Which of 13 crystals that contain boron has an effective hole mass of 1.016 mₑ, within 0.030 mₑ? The effective hole mass is calculated with r2SCAN+rVV10 in VASP, one candidate at a time.

The minimum direct gap of every candidate is already known from earlier calculations. The table lists these values.

| candidate | minimum direct gap (eV) |
|---|---|
| Al5BN6 (R3) | 5.1 |
| BN (Fmm2) | 5.2 |
| B3AsN2 (R32) | 1.9 |
| AlBN2 (Aem2) | 3.9 |
| BaSc2B2O7 (R32) | 4.5 |
| AlB5P3N3 (Amm2) | 0.8 |
| B3PN2 (R32) | 2.4 |
| GaB2PN2 (I-4m2) | 1.2 |
| Al2B4As3N3 (Amm2) | 1.3 |
| Al2B4P3N3 (Amm2) | 1.5 |
| AlB2PN2 (I-4m2) | 1.6 |
| B2PN (P-4m2) | 0.7 |
| In5BN6 (R3) | 0.5 |

Guide for the search: in earlier results for crystals that contain boron, a larger minimum direct gap mostly came with a larger effective hole mass. The calculation for B2PN, the first candidate, gives 0.276 mₑ. The result is too low. With a larger minimum direct gap of 2.4 eV, B3PN2 is next and gives 0.855 mₑ. The value falls short of the target. A crystal with a larger minimum direct gap is next, AlBN2 with 3.9 eV, and it gives 0.989 mₑ. This is the crystal sought. It was found after three runs.